**Among crystals of space group P4/nmm, a crystal with a given transverse speed of sound**

Here 10 crystals of space group P4/nmm are searched for a transverse speed of sound of 1.996 km/s, within 0.090 km/s, with one candidate at a time calculated by PET-OMAD-S in UPET.

Values of the volume per atom for all candidates are available from earlier calculations and appear below.

```
candidate  volume per atom (Å³)
LaAgSb2                    25.5
TaNbAl6                    15.6
KCdBi                      32.8
NbMo                       16.4
ZrVN                       12.5
SrClF                      19.2
HfNbC2                     11.6
HfTiC2                     11.2
MoSiAs                     15.1
BaAgSF                     20.3
```

The choice is guided by earlier results for crystals of space group P4/nmm: in these, a larger volume per atom mostly comes with a lower transverse speed of sound.

Calculated first, MoSiAs gives 3.032 km/s. Next, because the value is too high, comes BaAgSF, whose volume per atom of 20.3 Å³ is larger. Its result is 2.143 km/s. Too high a result calls for a larger volume per atom, and LaAgSb2, with 25.5 Å³, gives 1.896 km/s. The search ends here without a suitable crystal. Its guiding rule, applied to the results obtained so far, points to a volume per atom between 20.3 Å³ and 25.5 Å³, yet no remaining candidate lies in this interval. Closest was LaAgSb2, with 1.896 km/s.